**Screening films that contain silicon by density of states near the Fermi level**

We want a crystal with a density of states near the Fermi level of 0.786 states/eV per atom, to within 0.020 states/eV per atom, from a list of 14 films that contain silicon. The calculations, with WC in SIESTA 5.4.2, go one candidate at a time.

The starting point is the mean nearest-neighbour distance of each candidate, which earlier calculations have already supplied:

| candidate | crystal structure | film | mean nearest-neighbour distance (Å) |
|---|---|---|---|
| Nb3Si3SnAs2(100) | – | 10 Å, Sn at the surface | 2.59 |
| Si7C(11-20) | P3m1 | 5.4 Å | 2.18 |
| Si3Sn3S2O10(010) | – | 10 Å, S at the surface | 1.90 |
| Si2GeC(11-20) | P3m1 | 5.1 Å | 2.01 |
| Nb3Si3GeAs2(100) | – | 10 Å, Ge at the surface | 2.58 |
| Nb3GaSi3As2(100) | – | 10 Å, Ga at the surface | 2.58 |
| TiPdSi2(010) | P2_1/m | 7.0 Å | 2.43 |
| PdSi(001) | Pnma | 9.3 Å | 2.43 |
| ZrCuSiP(100) | P4/nmm | 7.1 Å | 2.43 |
| NiSi2P3(100) | Imm2 | 5.2 Å | 2.22 |
| Si3C(11-20) | R3m | 6.6 Å | 2.00 |
| CoNiSi2(010) | Pmn2_1 | 15.4 Å | 2.27 |
| TiSi(100) | Cmmm | 9.1 Å | 2.62 |
| NbSiAs(100) | – | 10 Å, As at the surface | 2.58 |

Among films that contain silicon, a larger mean nearest-neighbour distance has mostly gone together with a higher density of states near the Fermi level in earlier results, and the search makes use of this. The calculation for NbSiAs(100), the first candidate, gives 0.490 states/eV per atom. This is too low, so the next candidate should have a larger mean nearest-neighbour distance: TiSi(100), with 2.62 Å. It gives 0.793 states/eV per atom. The value now falls within the accepted range around the target, so this is the crystal the search was after.